Our aim is a minimum optical phonon frequency of 250 cm⁻¹ for NbAl2 (I4/mmm), within 1 cm⁻¹. The setting to vary is the pressure, and each run is a PET-OMAD-S calculation in UPET. Runs can be done at 0, 3, 6 and 9 GPa, but not at any setting in between or beyond.

Our starting point is 6 GPa, which gives 258 cm⁻¹. That is too high, and one run does not show which way to go, so a second run is made at 3 GPa. It gives 250 cm⁻¹. This result is close enough, so no further runs are needed.